From a set of 11 crystals that contain lutetium, a crystal with a formation energy of -1.232 eV/atom is sought, with a tolerance of 0.090 eV/atom. The formation energy is computed for one candidate at a time using r2SCAN in VASP. The following table gives the mean nearest-neighbour distance of each candidate, taken from previous calculations.

```
candidate    structure  mean nearest-neighbour distance (Å)
LuWO4             Cmmm                                 2.00
LuScSi2O7         C2/c                                 1.72
LuScIn2N4           Cm                                 2.29
LaLuScAlO6          R3                                 2.03
LuTaSiGeO8       I-4m2                                 1.77
LuScNb2O8           P2                                 1.95
LuSc2InN4         P2/m                                 2.28
CsLuCdTe3         Cmcm                                 3.03
LuAgSe2     P2_12_12_1                                 2.73
LuBO3             R-3c                                 1.55
LuScB2S6           R-3                                 1.98
```

Among crystals that contain lutetium, a larger mean nearest-neighbour distance has mostly been found together with a higher formation energy in earlier results, and the search is directed accordingly.

Starting with LuAgSe2, the result obtained is -1.358 eV/atom. Being below the target, this result points to a crystal with a larger mean nearest-neighbour distance. CsLuCdTe3, whose mean nearest-neighbour distance is 3.03 Å, gives -1.253 eV/atom. This crystal is therefore the one sought, and the search ends after two runs.